Using LAMMPS with EAM, we search for the pressure at which the volume per atom of W (bcc) equals 15.494 Å³, allowing 0.020 Å³. Runs can be performed at 0, 2.5, 5 and 7.5 GPa, but not at any intermediate setting.

We start at 7.5 GPa, which gives 15.127 Å³. Given that pressure lowers the volume per atom, we step from a result that is too low to 5 GPa. There we find 15.240 Å³. By a linear estimate the target lies near -0.6 GPa. The nearest setting we can use is 0 GPa, which gives 15.480 Å³. That result meets the target of 15.494 Å³ within the tolerance, and we stop after three runs.